I have 9 crystals that contain aluminium to choose from and want one with a density of 6.37 g/cm³, within 0.10 g/cm³. The density is calculated with r2SCAN in VASP, candidate by candidate. The table below gives the mean atomic mass of each candidate, which is known in advance.

```json
[
  {"candidate": "Al3Ni4", "structure": "I4/mmm", "mean atomic mass (u)": 45.10},
  {"candidate": "AlCuS2", "structure": "I-42d", "mean atomic mass (u)": 38.66},
  {"candidate": "TiAl", "structure": "CsCl type", "mean atomic mass (u)": 37.42},
  {"candidate": "Al3Cu4Ru3", "structure": "Pm", "mean atomic mass (u)": 63.83},
  {"candidate": "Al4As2PN", "structure": "Cm", "mean atomic mass (u)": 37.84},
  {"candidate": "ZrAl2", "structure": "P6/mmm", "mean atomic mass (u)": 48.40},
  {"candidate": "AlAg3O3", "structure": "R32", "mean atomic mass (u)": 56.94},
  {"candidate": "Al5GaSb5As", "structure": "Pmm2", "mean atomic mass (u)": 74.03},
  {"candidate": "AlGaIn2As4", "structure": "Amm2", "mean atomic mass (u)": 78.25}
]
```

For crystals that contain aluminium, earlier results suggest that the density is mostly higher where the mean atomic mass is higher. I let this guide the search.

My first calculation is for AlCuS2, and it gives 3.50 g/cm³.

Since the value is too low, I choose a crystal with a higher mean atomic mass, namely Al3Cu4Ru3 at 63.83 u. Its result is 8.25 g/cm³.

A straight line through the last two results puts the target at a mean atomic mass of about 53.87 u. Of the crystals left, AlAg3O3 comes nearest, with 56.94 u, and it gives 6.34 g/cm³.

So this is the crystal the search was after, and I stop here.